## A search of crystals that contain dysprosium for a chosen volume per atom

The aim is to identify, among 14 crystals that contain dysprosium, a crystal with a volume per atom of 16.2 Å³ within 0.8 Å³, calculating the volume per atom of one candidate after another with PBE in the unnamed plane-wave code. What is known beforehand is the mean atomic mass of each candidate, as given below.

\begin{tabular}{lr}
\hline
candidate & mean atomic mass (u) \\
\hline
LaDyRu6B3C (P-6m2) & 79.4 \\
DyTaO4 (P2/c) & 67.9 \\
DyGaO3 (R3c) & 56.0 \\
DyRuSi (Pnma) & 97.2 \\
DyEr (WC type) & 164.9 \\
DyMnSi (Pnma) & 81.8 \\
DyPtBi (half-Heusler) & 188.9 \\
DyAgO2 (I4\_1/amd) & 75.6 \\
DyTiSi (P4/nmm) & 79.5 \\
DyCoSi (Pnma) & 83.2 \\
DyTlTeSe (R3m) & 143.4 \\
RbKDy2S4 (C2/m) & 72.2 \\
LaDyRu6BC3 (P-6m2) & 79.6 \\
LaDyRu6C4 (P6/mmm) & 79.7 \\
\hline
\end{tabular}

Among crystals that contain dysprosium, a higher mean atomic mass has generally gone together with a larger volume per atom in earlier results, which helps to decide which candidate to try.

The first candidate is LaDyRu6B3C, with a calculated volume per atom of 13.3 Å³. That is too low, so a crystal with a higher mean atomic mass is chosen next: DyRuSi, whose mean atomic mass is 97.2 u. It gives 17.9 Å³. A linear estimate through the previous two points places the target at a mean atomic mass near 90.6 u. Of the untried candidates, DyCoSi with 83.2 u lies closest and comes out at 16.4 Å³. This meets the target of 16.2 Å³ within the tolerance, so this crystal is the match, after three runs.